### Finding a crystal with a chosen mean nearest-neighbour distance among crystals of space group Pmm2

Among 12 crystals of space group Pmm2, we seek one whose mean nearest-neighbour distance equals 1.911 Å within 0.030 Å, evaluating the candidates one after another with PET-OMAD-S in UPET.

The following table collects the mean atomic mass, which is known in advance for all candidates.

```
candidate    mean atomic mass (u)
TiNbAl4CuRu                    52
Cu3Ag3Sn2                      94
In4SbAs2N                      93
TaNbAsP                        95
Hg7Pd                         189
TaNb5C6                        60
AlCu6Pb                        77
Ga5BAs6                        67
In2Cd3Pt3                     144
Ba2GaPO6                       47
InBAsP                         58
TiRuMo2CN                      61
```

Since earlier results for crystals of space group Pmm2 show a higher mean atomic mass mostly accompanying a larger mean nearest-neighbour distance, the search among them relied on this tendency.

The first calculation, for In2Cd3Pt3, yields 2.861 Å. To bring the result down, we choose a crystal with a lower mean atomic mass, Ba2GaPO6 at 47 u, which gives 1.906 Å. This crystal therefore meets the target of 1.911 Å, which completes the search after two runs.